Finding the share of Al replaced by Sc that gives AlAgO2 (R-3m) a chosen band gap

At what share of Al replaced by Sc does the band gap of AlAgO2 (R-3m) come to 2.18 eV, within 0.03 eV? Calculations with PBEsol in VASP 6.6.1 answer this. The available settings are limited to 0, 33.3, 66.7 and 100 %.

We start at 66.7 % and get 1.97 eV. The result falls short of the target, but one point alone gives no direction. A second run at 33.3 % yields 1.68 eV. The last two runs, joined by a straight line, put the target at roughly 91 %. At 100 %, the closest setting to that, the result is 2.19 eV. This lies within the tolerance around the target of 2.18 eV, and the search stops after three runs.

All the runs from this section are collected in the following table, in the order in which they were done.

<table>
<tr><th>share replaced (%)</th><th>band gap (eV)</th></tr>
<tr><td>66.7</td><td>1.97</td></tr>
<tr><td>33.3</td><td>1.68</td></tr>
<tr><td>100</td><td>2.19</td></tr>
</table>